## The pressure that gives TaN (rock salt) a chosen lattice parameter a

At which pressure does TaN (rock salt) have a lattice parameter a of 4.405 Å, to within 0.002 Å? We address this with LAK calculations in VASP 6.6.1. Only the settings 0, 2.5, 5 and 7.5 GPa were available for the runs.

The starting point is 0 GPa. It gives 4.438 Å. The value obtained so far is too high. Since pressure usually shortens the lattice parameters, the search moves to 5 GPa. This run gives 4.417 Å.

Fitting a straight line to the last two runs points to about 7.9 GPa. We take 7.5 GPa as the nearest option. The result is 4.406 Å. The result falls within the tolerance. In total, the search took three runs.